Goal: find the thickness of a film with (010) faces that brings the band gap of AlBN2 (Pmc2_1) to 2.536 eV, give or take 0.006 eV. Method: r2SCAN, code: VASP 6.6.1. Only 5, 10.1, 15.1 and 20.1 Å are available as settings for a run.

Starting point: 5 Å, which gives 2.678 eV.

The first run sat at one end of the available range and came out too high, so only settings on one side remain. The next run uses 15.1 Å and gives 2.519 eV.

One run at 5 Å and one at 15.1 Å enclose the target, so we try 10.1 Å between them. The result is 2.535 eV.

That is within the tolerance, so the search ends here.